Calculations with r2SCAN, performed in Quantum ESPRESSO, are used to locate the biaxial strain in the (100) plane at which SiO2 (rutile) has a band gap of 6.3 eV, within 0.1 eV. The atomic positions and cell shapes come from a prior relaxation at the PBEsol level. Within this study, a crystal can be computed at -2, -1, 0, +1 and +2 % only.

Starting at 0 % gives a value of 6.1 eV. The result is too low. To learn which way the value moves, a second calculation is made at +2 %, which returns 5.6 eV. Drawing a straight line through the last two points places the target near -0.8 %. The run is made at -1 %, the nearest possible setting, and returns 6.3 eV. This meets the target within the tolerance, and three runs were needed in all.